We sought the biaxial strain in the (11-20) plane at which the volume per atom of Al2GaInN4 (P3m1) reaches 12.38 Å³, within 0.02 Å³, using SevenNet-0 calculations in SevenNet 0.13.0. Runs can be carried out only at -1, 0, +1 and +2 %, with no intermediate settings.

We began at 0 %, which yields 12.22 Å³. With the current value too low, the choice of the next setting follows from the fact that stretching a crystal usually gives it more volume. Accordingly, +1 % is calculated next and yields 12.37 Å³. The value is within the tolerance, which ends the search.